The task is to find which of 9 crystals that contain tin has a band gap of 2.2 eV, within 0.1 eV. The band gap is calculated for one candidate at a time, with PBE in VASP.

Earlier calculations supply the formation energy. The table gives it for every candidate.

<table>
<tr><th>candidate</th><th>structure</th><th>formation energy (eV/atom)</th></tr>
<tr><td>Nb2NiSnO8</td><td>C2/m</td><td>-2.01</td></tr>
<tr><td>Sr2TiSnO6</td><td>Amm2</td><td>-2.67</td></tr>
<tr><td>SrTiSnPbO6</td><td>F-43m</td><td>-2.25</td></tr>
<tr><td>K2HgSnI6</td><td>P4/mmm</td><td>-0.88</td></tr>
<tr><td>GeSn2Pb4C</td><td>P3m1</td><td>0.62</td></tr>
<tr><td>Ni3Cu3Sn2</td><td>R3m</td><td>-0.05</td></tr>
<tr><td>Tl2SnAs2S6</td><td>P-3</td><td>-0.31</td></tr>
<tr><td>Al2SnO5</td><td>P-1</td><td>-2.40</td></tr>
<tr><td>Co3Ni3Sn2</td><td>Pmm2</td><td>-0.02</td></tr>
</table>

Among crystals that contain tin, a higher formation energy mostly goes with a smaller band gap. Earlier results show this. The choice of candidate follows from it.

A first calculation for K2HgSnI6 gives 0.0 eV. Too low. The next pick is Sr2TiSnO6, whose formation energy is lower, at -2.67 eV/atom. The result is 2.4 eV. Linear estimate: the target lies at a formation energy of about -2.52 eV/atom. Among those left, Al2SnO5 is closest, with -2.40 eV/atom. It gives 2.2 eV. Al2SnO5 gives 2.2 eV. That meets the target of 2.2 eV. The search took three runs.